Using the unnamed code at the r2SCAN level, we search for the share of Ni replaced by Pt at which Ta2Ni (I4/mcm) attains a bulk modulus of 235.55 GPa, to within 1.00 GPa. Runs are available exclusively at 0, 25, 50, 75 and 100 %, and no intermediate settings were examined.

The search begins at 50 %, where the value is 240.93 GPa. The value so far is above the target. To establish the direction of change, a second run is made at 100 %, returning 250.78 GPa. A linear estimate from the two latest runs gives approximately 23 %. Running at the nearest available setting, 25 %, yields 235.96 GPa. This value meets the target within the tolerance, and no further calculations are required.